I want the biaxial strain in the (11-20) plane that brings the maximum zone-centre phonon frequency without LO shift of YGa2 (P6/mmm) to 281.6 cm⁻¹, within 0.8 cm⁻¹, and I find it through PBEsol calculations in the unnamed plane-wave code. The available settings are -2.25, -1.5, -0.75 and 0 %. I cannot run the calculation at any other value.

The first run, at 0 %, gives 276.0 cm⁻¹. Run one was made at the extreme setting and fell short of the target. With the remaining settings all on one side, -1.5 % came next. Its result was 283.6 cm⁻¹. Since the target falls between the values at -1.5 % and 0 %, I try -0.75 % next and get 279.8 cm⁻¹. Neither -1.5 % nor -0.75 % is close enough, although the target of 281.6 cm⁻¹ lies between their results and no setting sits between them. The better of the two is -0.75 % at 279.8 cm⁻¹. Drawing a straight line between the two results, I estimate about -1.11 %.